Which of 9 crystals that contain boron has a Grüneisen parameter of 1.27, within 0.04? Candidates are run in turn with PBEsol in VASP. Earlier calculations give the following values of shear modulus for the candidates.

```json
[
  {"candidate": "MoB2", "structure": "P6_3/mmc", "shear modulus (GPa)": 226.42},
  {"candidate": "AlB2AsP2", "structure": "I-4m2", "shear modulus (GPa)": 87.98},
  {"candidate": "In3BSb4", "structure": "P-43m", "shear modulus (GPa)": 23.85},
  {"candidate": "HfAlB4", "structure": "Pmmm", "shear modulus (GPa)": 149.64},
  {"candidate": "InBP2", "structure": "R3m", "shear modulus (GPa)": 42.70},
  {"candidate": "LuNi2B2C", "structure": "I4/mmm", "shear modulus (GPa)": 79.87},
  {"candidate": "AlMoB", "structure": "Cmcm", "shear modulus (GPa)": 150.16},
  {"candidate": "Mg3ScB8", "structure": "P6/mmm", "shear modulus (GPa)": 144.69},
  {"candidate": "Hf3TiB8", "structure": "P6/mmm", "shear modulus (GPa)": 257.03}
]
```

Guiding rule, from earlier results for crystals that contain boron: the shear modulus and the Grüneisen parameter mostly rise together, so a higher shear modulus points to a larger Grüneisen parameter.

Run 1: AlB2AsP2, 0.66. The value falls short of the target. Next is MoB2, which has a higher shear modulus (226.42 GPa). Result: 1.25. This is the crystal that was looked for, and the search ends.